### Searching crystals of space group P-43m that contain selenium for a wanted Young's modulus

Here we have 12 crystals of space group P-43m that contain selenium, and we look for one with a Young's modulus of 47.23 GPa, within 3.00 GPa. The Young's modulus is calculated for one candidate at a time with PBEsol in VASP.

From earlier calculations we already know the mean nearest-neighbour distance of each candidate. Here they are:

<table>
<tr><th>candidate</th><th>mean nearest-neighbour distance (Å)</th></tr>
<tr><td>Cd4Se3S</td><td>2.577</td></tr>
<tr><td>K4TiSe4</td><td>2.782</td></tr>
<tr><td>Zn4SeO3</td><td>2.060</td></tr>
<tr><td>Rb4ZrSe4</td><td>2.944</td></tr>
<tr><td>Cs4TiSe4</td><td>2.922</td></tr>
<tr><td>Mg4Se3S</td><td>2.505</td></tr>
<tr><td>ZnHg3Se4</td><td>2.535</td></tr>
<tr><td>Zn4TeSe3</td><td>2.476</td></tr>
<tr><td>Mg3BeSe4</td><td>2.380</td></tr>
<tr><td>MgZn3Se4</td><td>2.463</td></tr>
<tr><td>Be4Te3Se</td><td>2.329</td></tr>
<tr><td>Rb4TiSe4</td><td>2.846</td></tr>
</table>

Earlier results for crystals of space group P-43m that contain selenium show that those with a larger mean nearest-neighbour distance mostly have a lower Young's modulus. We use this to guide our choice. Our first candidate, Rb4ZrSe4, gives 19.43 GPa. We are below the target, which points to a smaller mean nearest-neighbour distance. The next candidate is K4TiSe4, with a mean nearest-neighbour distance of 2.782 Å, and it gives 23.33 GPa. The value is below the target. We move to a smaller mean nearest-neighbour distance and pick Cd4Se3S, with 2.577 Å, which gives 42.73 GPa. If we draw a straight line through the last two results, the target falls at a mean nearest-neighbour distance of about 2.529 Å. The closest remaining candidate is ZnHg3Se4 (2.535 Å), which gives 45.44 GPa. So this is the crystal we were looking for, and the search stops here after four runs.